# Matching a chosen electron affinity within films that contain oxygen

Aim: find among 10 films that contain oxygen one whose electron affinity is 1.3 eV, within 0.1 eV. Candidates are run one by one with r2SCAN in VASP. These runs used structures relaxed previously with PBEsol. Earlier calculations give the following values of band gap for the candidates.

| candidate | crystal structure | film | band gap (eV) |
|---|---|---|---|
| La2MgHfSO5(11-20) | – | 11 Å, S at the surface | 3.5 |
| LaNbSi2O8(100) | I-4m2 | 6.9 Å | 2.9 |
| KClO3(010) | – | 8 Å, O at the surface | 5.6 |
| La3B3Se2O7(010) | – | 8 Å, Se at the surface | 1.9 |
| In2O3(0001) | R-3c | 14.6 Å | 1.8 |
| AgIO4(100) | I-42m | 7.8 Å | 0.5 |
| Ag6TeO6(11-20) | R-3 | 10.3 Å | 0.5 |
| MgGeO3(0001) | R-3 | 4.6 Å | 4.0 |
| LuVO4(110) | I4_1/amd | 9.9 Å | 3.0 |
| Al2O3(0001) | P3_121 | 5.5 Å | 4.1 |

Previous results suggest that, for films that contain oxygen, the electron affinity is mostly smaller where the band gap is larger. Candidates are picked with this in mind.

Starting with Al2O3(0001): 3.0 eV. Above target, hence a candidate with a larger band gap: KClO3(010), with 5.6 eV, giving 1.4 eV. With 1.4 eV for KClO3(010), the target of 1.3 eV is met, and the search ends after two runs.